### A chosen band gap sought among crystals that contain magnesium

A crystal with a band gap of 4.661 eV, within 0.100 eV, was sought among 12 crystals that contain magnesium. The band gap was calculated for one candidate after another with PBEsol in VASP. Earlier calculations have already provided the formation energy of every candidate. These values are listed here:

| candidate | formation energy (eV/atom) |
|---|---|
| Mg5HgTe5S (Cm) | −0.7797 |
| MgBe3Se4 (P-43m) | −0.8318 |
| MgPdBi (half-Heusler) | −0.4876 |
| BaMg2Sb2 (P-3m1) | −0.7806 |
| NaMgBi (P4/nmm) | −0.4139 |
| CaMgS2 (R-3m) | −1.8253 |
| Mg2Cu2SnSb (Pmn2_1) | −0.2492 |
| Mg3Ni3As4 (P-43m) | −0.2992 |
| MgCr4O8 (R-3m) | −2.0358 |
| MgWO4 (Cmcm) | −2.4303 |
| Mg2Zn3CdS6 (P31m) | −0.9610 |
| MgSiAs2 (Pna2_1) | −0.2828 |

The candidates were chosen with the help of earlier results for crystals that contain magnesium, in which a higher formation energy mostly goes together with a smaller band gap.

A value of 1.444 eV was obtained for Mg5HgTe5S, the first candidate.

To bring the result up, MgWO4 was taken next, as its formation energy of −2.4303 eV/atom is lower. It gave 4.618 eV.

This lies within the tolerance, and the search was stopped after two runs, with this crystal as the result.